We search 13 sheets that contain selenium for a minimum direct gap of 0.5 eV, allowing a tolerance of 0.1 eV. Each candidate is treated individually with the unnamed code at the r2SCAN+D3(BJ) level. Previously calculated values of the mean nearest-neighbour distance are available for all candidates and are reported in the table that follows.

| candidate | form | mean nearest-neighbour distance (Å) |
|---|---|---|
| Ga3InSe4 | single layer | 2.47 |
| Sb4Se3S3 | 3 layers | 2.67 |
| Bi2Se3 | single layer | 2.77 |
| Sn2SeS3 | 4 layers | 2.59 |
| Mo3TeSeS4 | 3 layers | 2.44 |
| Hg3AsSe3SI | single layer | 2.51 |
| W2MoSeS5 | 2 layers | 2.41 |
| MgPSe3 | 3 layers | 2.30 |
| Sn3Se5S | single layer | 2.66 |
| ScSbTeSe2 | single layer | 2.81 |
| Sc4SeS5 | single layer | 2.48 |
| Bi2Sb2Te5Se | 3 layers | 3.03 |
| Bi3SbTe3Se3 | single layer | 2.91 |

The choice of the next candidate is informed by earlier results for sheets that contain selenium, in which the minimum direct gap tends to be smaller where the mean nearest-neighbour distance is larger. For the first candidate, Mo3TeSeS4, the calculation yields 0.7 eV. With the result too high, Hg3AsSe3SI is selected for its larger mean nearest-neighbour distance (2.51 Å). Its calculated value is 2.2 eV. Contrary to the rule of thumb, Hg3AsSe3SI moved the result away from the target. Evidently the mean nearest-neighbour distance does not account for everything, and the search goes on. With the result too high, Bi2Sb2Te5Se is selected for its larger mean nearest-neighbour distance (3.03 Å). Its calculated value is 0.6 eV. This identifies the crystal sought, and no further candidates need to be examined.